Adjusting biaxial strain in the (001) plane in TaNb3P4 (C2) until the maximum zone-centre phonon frequency without LO shift matches the target

I am searching for the biaxial strain in the (001) plane that brings the maximum zone-centre phonon frequency without LO shift of TaNb3P4 (C2) to 463.50 cm⁻¹, within 3.00 cm⁻¹. Each run is a PBEsol calculation in the unnamed code. For this, I am restricted to runs at -3, -1.5, 0, +1.5 and +3 %.

At 0 % the result is 410.13 cm⁻¹.

Below target. One run is not enough to choose a direction, so next is -1.5 %, giving 432.74 cm⁻¹.

Drawing a straight line through the last two points puts the target near -3.5 %. At -3 %, the nearest available, the result is 462.16 cm⁻¹.

Good enough: the result is within tolerance, and I made three runs in total.